The target is an ionisation energy of 7.88 eV ± 0.08 eV. Among 9 films that contain aluminium, candidates are calculated one by one using HSE06@PBE (GPAW). Input structures were relaxed with PBEsol in a separate step. The band gap of the candidates, known from previous calculations, is listed below.

| candidate | crystal structure | film | band gap (eV) |
|---|---|---|---|
| Al2O3(0001) | R-3c | 13.0 Å | 6.58 |
| AlIn5N6(10-10) | P31m | 15.6 Å | 1.35 |
| Al5As4P(010) | Cm | 6.0 Å | 0.93 |
| InAlSb2(11-20) | P3m1 | 6.7 Å | 0.98 |
| AlInO3(11-20) | R3m | 4.9 Å | 2.77 |
| Al2GaP3(100) | I-4m2 | 7.7 Å | 2.08 |
| Y2AlInN4(11-20) | P3m1 | 7.2 Å | 2.23 |
| InAlN2(11-20) | R3m | 4.9 Å | 1.56 |
| AlGa3In2N6(10-10) | P31m | 4.9 Å | 1.85 |

For films that contain aluminium, a higher ionisation energy is mostly found together with a larger band gap, according to earlier results. Candidates are chosen accordingly. Initial candidate: AlGa3In2N6(10-10), with 5.97 eV. The last value lies below the target. Moving to a larger band gap, Al2O3(0001) (6.58 eV) is calculated, and 7.91 eV is obtained. With this result, the crystal matching the target of 7.88 eV is found.